The share of Si replaced by Ti at which the density of SiO2 (P3_221) reaches 2.19 g/cm³, within 0.02 g/cm³, was determined from PBE calculations performed with CP2K. No runs are possible at settings other than 0, 33.3, 66.7 and 100 %.

At 66.7 %, a value of 2.33 g/cm³ was obtained. As the result exceeded the target and one run does not indicate the direction, a second calculation was performed at 0 %, yielding 2.56 g/cm³. The direction of the last step was incorrect, and the next run was therefore performed at 100 %. A value of 2.19 g/cm³ was found. With this value, the target is reproduced within the tolerance, and the search was terminated.